This search concerned the pressure needed for Y2PF3 (Cmmm) to reach a density of 3.424 g/cm³, within 0.010 g/cm³. The density was calculated with PBEsol, using GPAW 26.7.0. Runs could be performed only at 0, 2, 4 and 6 GPa.

A first run was made at 0 GPa and gave 3.152 g/cm³. At this stage the result was too low. It is known that pressure raises the density, so the search moved to 4 GPa. There the value was 3.341 g/cm³. Drawing a straight line through the last two results placed the target near 5.8 GPa. The closest setting available was 6 GPa, and it gave 3.427 g/cm³. This was within the tolerance, and the search ended there.